For Al5InAs6 (P3m1), the task is to locate the shear strain between [1-100] and [11-20] that gives a band gap of 0.671 eV, with a tolerance of 0.010 eV. The runs are done with PBEsol in VASP. It is worth keeping in mind that the runs are limited to a fixed set of settings, namely 0, +1.2, +2.4 and +3.6 %.

At 0 %, the starting point, the result is 0.898 eV. Since the first run, made at the end of the range, gave a value that was too high, every setting that could lower it lies on the same side. We take +2.4 % next and find 0.755 eV.

A straight line through the last two runs reaches the target at about +3.8 %. The nearest setting available is +3.6 %, which gives 0.676 eV. This result is close enough to the target of 0.671 eV, and the search stops after three runs.